To find a crystal among 13 crystals of two elements with a maximum zone-centre phonon frequency without LO shift of 120 cm⁻¹ (within 7 cm⁻¹), I calculated candidates one at a time using EAM in LAMMPS 22 Jul 2025.

Each candidate's mean atomic mass is already available and listed here.

```json
[
  {"candidate": "Pd3Pt", "structure": "Cu3Au type", "mean atomic mass (u)": 128.59},
  {"candidate": "AgAu4", "structure": "R-3m", "mean atomic mass (u)": 179.15},
  {"candidate": "CoAg", "structure": "P-3m1", "mean atomic mass (u)": 83.40},
  {"candidate": "Co11Pd3", "structure": "P3m1", "mean atomic mass (u)": 69.11},
  {"candidate": "TaAu7", "structure": "Im-3m", "mean atomic mass (u)": 194.97},
  {"candidate": "Fe3Au", "structure": "Cu3Au type", "mean atomic mass (u)": 91.13},
  {"candidate": "NiAg3", "structure": "P-6m2", "mean atomic mass (u)": 95.58},
  {"candidate": "Ag3W5", "structure": "C2/m", "mean atomic mass (u)": 155.35},
  {"candidate": "Ta3Au", "structure": "Pm-3n", "mean atomic mass (u)": 184.95},
  {"candidate": "Co3Ag", "structure": "Pmmn", "mean atomic mass (u)": 71.17},
  {"candidate": "CoCu", "structure": "C2/m", "mean atomic mass (u)": 61.24},
  {"candidate": "MgAg2", "structure": "cubic Laves", "mean atomic mass (u)": 80.02},
  {"candidate": "Fe6Co", "structure": "C2/m", "mean atomic mass (u)": 56.29}
]
```

For crystals of two elements, earlier results suggest that a higher mean atomic mass usually comes with a lower maximum zone-centre phonon frequency without LO shift, so the choice follows that trend.

1. First up is Co11Pd3, which gives 309 cm⁻¹.
2. Too high. Moving to a higher mean atomic mass, the next candidate is TaAu7 at 194.97 u, giving 124 cm⁻¹.

This crystal matches 120 cm⁻¹ within tolerance, which ends the search.